At which biaxial strain in the (0001) plane does WSe2 (P6_3/mmc) have a volume per atom of 18.61 Å³? Tolerance 0.04 Å³. Runs use GFN1-xTB in tblite. We can compute at -2.25, -1.5, -0.75 and 0 % and at no other settings.

First calculation at 0 % gives 18.85 Å³.

So far the value is too high. We know that stretching a crystal usually gives it more volume. That points to −0.75 %, which gives 18.60 Å³.

That is within the tolerance. We stop here.

Interpolated: 18.61 Å³ exactly at about −0.720 %.